Target: a band gap of 0.292 eV, within 0.040 eV, for one of 11 crystals that contain arsenic. Calculations are done one at a time with LDA in SIESTA 5.4.2. Before these calculations, all structures had been relaxed using r2SCAN. The mean atomic mass, already known, is listed for each candidate:

| candidate | structure | mean atomic mass (u) |
|---|---|---|
| Al2In2SbAs2P | Pm | 73.3 |
| CaCu4As2 | R-3m | 63.4 |
| In3AgAs2Te2 | P-4m2 | 107.2 |
| MgCdSi2As4 | I-4 | 61.6 |
| Al4CdAs4Te | R3m | 64.8 |
| B6AsN5 | Cm | 17.5 |
| MgCdSi2As2P2 | P-4 | 50.6 |
| AlGa7In4As6P6 | P1 | 67.1 |
| ZrHf3AsC3 | Pmmm | 92.2 |
| Ga5SbAs3P | R3m | 72.6 |
| Ga2SbAs | Pmm2 | 84.0 |

Choice of candidate uses a trend from earlier results: among crystals that contain arsenic, those with a higher mean atomic mass mostly have a smaller band gap.

First candidate: Al2In2SbAs2P, with a band gap of 0.165 eV. The result is below target. Next comes Al4CdAs4Te, whose mean atomic mass is lower at 64.8 u, and it gives 0.646 eV. Linear estimate: target at a mean atomic mass near 71.1 u. Of the remaining candidates, Ga5SbAs3P at 72.6 u comes closest. Result: 0.000 eV. On a linear estimate, the required mean atomic mass is about 69.1 u. The nearest remaining crystal, AlGa7In4As6P6 with 67.1 u, gives 0.265 eV. This crystal fits the target, and the search ends after four runs.